# A hunt through films with (11-20) faces for a given electron affinity

Can one of 9 films with (11-20) faces reach an electron affinity of 3.68 eV? A match within 0.08 eV counts. We test candidates one after another with PBEsol, run in GPAW.

Past calculations have worked out the band gap for each of these crystals. The table below collects them.

| candidate | crystal structure | film | band gap (eV) |
|---|---|---|---|
| Al2GaAs3(11-20) | P3m1 | 10.1 Å | 0.68 |
| K2Be2AsP(11-20) | P-6m2 | 3.8 Å | 1.62 |
| GaInSbP(11-20) | R3m | 4.2 Å | 1.55 |
| GaInAsP(11-20) | P3m1 | 4.1 Å | 1.73 |
| HgSe(11-20) | wurtzite | 8.7 Å | 0.78 |
| Al3SbAs2(11-20) | P3m1 | 4.1 Å | 1.69 |
| Ga2AsN(11-20) | P3m1 | 5.4 Å | 0.56 |
| MgO(11-20) | wurtzite | 8.3 Å | 3.10 |
| MgZnCdO3(11-20) | P3m1 | 4.6 Å | 1.18 |

Earlier results give a useful hint, at least for films with (11-20) faces. The band gaps and electron affinities mostly move in opposite directions. So a candidate with a larger band gap likely has a smaller electron affinity.

For MgZnCdO3(11-20), the first candidate, the electron affinity is 4.30 eV.

The result is above the target. We turn to a crystal with a larger band gap: Al3SbAs2(11-20), at 1.69 eV. Its result is 3.79 eV.

A straight line through the last two results puts the target at a band gap of about 1.80 eV. Of the crystals left, GaInAsP(11-20) comes closest, at 1.73 eV. It gives 3.71 eV.

That matches the target of 3.68 eV. The search ends here, after three runs.